### Searching crystals with the wurtzite structure for a given band gap

The search covers 10 crystals with the wurtzite structure and seeks a band gap of 1.97 eV, within 0.10 eV. Each step is one LDA calculation in ABINIT. Before these calculations, each structure was relaxed with PBEsol. The mean atomic mass of each candidate is already known:

| candidate | mean atomic mass (u) |
|---|---|
| BeSe | 44 |
| GaN | 42 |
| GeSe | 76 |
| BeTe | 68 |
| BP | 21 |
| BeO | 13 |
| SiC | 20 |
| MgO | 20 |
| MgTe | 76 |
| BeS | 21 |

The choice uses a trend from earlier results for crystals with the wurtzite structure: where the mean atomic mass is higher, the band gap is mostly smaller.

Starting with MgO, the calculation gives 3.40 eV. The value exceeds the target, so the choice moves to a higher mean atomic mass. GaN (42 u) gives 1.98 eV. That is the crystal we were looking for, found after two runs.